### Finding the biaxial strain in the (010) plane that gives Mg2Cd2SeS3 (Cmmm) a chosen minimum optical phonon frequency

At which biaxial strain in the (010) plane does the minimum optical phonon frequency of Mg2Cd2SeS3 (Cmmm) come to 51.4 cm⁻¹, within 1.0 cm⁻¹? We answer this with PET-OMAD-S calculations in UPET 0.3.1. The search is limited to the settings -2, -1, 0, +1 and +2 %.

The first run is at 0 %. It gives 56.1 cm⁻¹. The value is too high. With one run, the direction is unclear. We add a run at −1 %, with result 59.9 cm⁻¹. Draw a straight line through the last two points. It meets the target near +1.2 %. At +1 %, the closest setting, we get 50.8 cm⁻¹. This matches the target of 51.4 cm⁻¹ within the tolerance. The search ends after three runs.